**Finding the number of layers that gives MoSe2 (P6_3/mmc) a set ionisation energy**

Find, with LDA in GPAW 26.7.0, the number of layers that gives MoSe2 (P6_3/mmc) an ionisation energy of 5.552 eV within 0.020 eV. All structures had been relaxed with PBE+D3(BJ) first. Runs are possible only at 1, 2, 3 and 4 layers.

First, at 3 layers, the result is 5.274 eV. This is too low. To find the direction, a second run at 1 layer gives 5.561 eV. This matches 5.552 eV within the tolerance. The search ends after two runs.